We want to find the thickness of a film with (10-10) faces at which V2AlC (P6_3/mmc) has a work function of 4.017 eV, give or take 0.020 eV. To find it, we run PBE calculations in Quantum ESPRESSO. The available settings are limited to 5, 7.6, 10.1 and 12.6 Å.

Our first try is at 10.1 Å, which gives 3.877 eV. The result falls short of the target, but one point alone gives no direction. A second run at 12.6 Å yields 3.865 eV.

That moved away from the target. The next run is on the other side, at 5 Å, and gives 4.275 eV. The target lies between the results at 5 Å and 10.1 Å, so we try 7.6 Å, which lies between them. It gives 4.017 eV. The result is close enough to the target, so we are done after four runs.